### Searching crystals that contain zinc for a wanted minimum direct gap

To find which of 12 crystals that contain zinc comes within 0.1 eV of a minimum direct gap of 2.8 eV, I ran HSE06@PBE in GPAW for one candidate at a time. Structure relaxation was done earlier, with PBEsol.

Below is the mean atomic mass of each candidate, which is already known.

| candidate | mean atomic mass (u) |
|---|---|
| ZnCdHgS3 (P3m1) | 79.1 |
| Zn3Cd3SeS5 (Cm) | 64.4 |
| Zn3CdTe2Se2 (Pm) | 90.2 |
| Mg2ZnS3 (P-3m1) | 35.0 |
| MgZnGeSnO6 (R3) | 37.7 |
| CsZnBr3 (P6_3/mmc) | 87.6 |
| ZnIn2Te2Se2 (C2) | 101.2 |
| CaZn2CdO4 (Pm) | 43.4 |
| ZrZnAl2N4 (Pm) | 33.3 |
| ZnCd3S4 (Cm) | 66.4 |
| Zn2CdTe3 (P6_3mc) | 104.3 |
| Mg3ZnSeS3 (Pmm2) | 39.2 |

Earlier results for crystals that contain zinc point to a rule that holds for most of them: a higher mean atomic mass goes with a smaller minimum direct gap. The candidates were picked on that basis.

ZnCdHgS3 comes first. The calculation gives 1.5 eV. The result is below the target, so I took CaZn2CdO4, with a lower mean atomic mass of 43.4 u. It gives 2.6 eV. The linear estimate from the last two results is a mean atomic mass of about 36.9 u. The closest remaining candidate is MgZnGeSnO6, at 37.7 u, giving 4.4 eV. A linear estimate through the last two results puts the mean atomic mass at about 42.8 u. The nearest remaining crystal, Mg3ZnSeS3 at 39.2 u, gives 3.7 eV. The search is finished without a match. Going by the results so far and the rule that guided the search, the mean atomic mass of the wanted crystal should lie between 39.2 u and 43.4 u, and none of the untried candidates lies in that range. The closest result was that of CaZn2CdO4, at 2.6 eV. This took four runs in total.